For V2Se3S (P3m1), we vary the biaxial strain in the (0001) plane until the density of states near the Fermi level matches 0.374 states/eV per atom to within 0.004 states/eV per atom, calculated with PBE+D3(BJ) in GPAW. No setting other than -2, -1, 0, +1 and +2 % can be sampled.

At 0 %, the initial calculation yields 0.403 states/eV per atom. This is too high, and one run does not show which direction lowers it. A second run at -1 % gives 0.425 states/eV per atom.

A linear estimate from the last two points places the target near +1.3 %. We run the closest setting, +1 %, and obtain 0.385 states/eV per atom. From a straight line through the last two runs, the target lies near +1.6 %. Running at the nearest setting, +2 %, yields 0.376 states/eV per atom. This value falls inside the tolerance, which concludes the search.